For MgCd2Te3 (P3m1), the biaxial strain in the (0001) plane is to be found at which the minimum direct gap equals 0.999 eV within 0.009 eV. To this end, a series of calculations is performed in GPAW with PBEsol+D3. The calculations were performed on crystal structures that had first been relaxed with PBEsol. Runs were possible at -1, 0, +1 and +2 % only, and the discussion below is confined to these settings.

The first calculation, at 0 %, gives 1.049 eV. The result is too high. Since one run alone does not indicate the direction in which to proceed, a further calculation follows at +2 %, which yields 0.884 eV. Linear estimation from the two latest runs suggests a setting of about +0.6 %. The nearest available choice, +1 %, is calculated next and yields 0.993 eV. The deviation from the target is within the tolerance. The search is accordingly complete after three runs.